We are looking for a crystal with a minimum optical phonon frequency of 100.9 cm⁻¹, give or take 3.0 cm⁻¹, among 10 crystals of space group R3. Each candidate is calculated in turn with SevenNet-l3i5, using SevenNet. The mean atomic mass is available for all the candidates, as follows.

| candidate | mean atomic mass (u) |
|---|---|
| ScAlGaInSe6 | 73.0 |
| La3ScO6 | 55.8 |
| HfZn2SnO6 | 52.4 |
| HfZn2SiO6 | 43.3 |
| ZnCdGeSnO6 | 46.5 |
| ScTiGa2O6 | 32.8 |
| MgZn3Cd2O6 | 45.1 |
| HfZn2GeO6 | 47.8 |
| Sc2AlInO6 | 32.8 |
| LuAlGa2O6 | 43.7 |

Earlier results for crystals of space group R3 show that those with a higher mean atomic mass mostly have a lower minimum optical phonon frequency, which guides the choice here. A first run on HfZn2GeO6 returns a minimum optical phonon frequency of 74.6 cm⁻¹. Below target, hence a candidate with a lower mean atomic mass: HfZn2SiO6, with 43.3 u, giving 104.0 cm⁻¹. Linear estimate from the last two results: a mean atomic mass of about 43.8 u. The closest remaining candidate is LuAlGa2O6, at 43.7 u, which gives 132.2 cm⁻¹. LuAlGa2O6 went the wrong way, contrary to the rule of thumb. Clearly mean atomic mass does not settle the matter on its own, and we carry on. As the result is above the target, the next candidate should have a higher mean atomic mass. ZnCdGeSnO6, at 46.5 u, comes out at 99.5 cm⁻¹. This crystal meets the target of 100.9 cm⁻¹, so no further candidates need checking.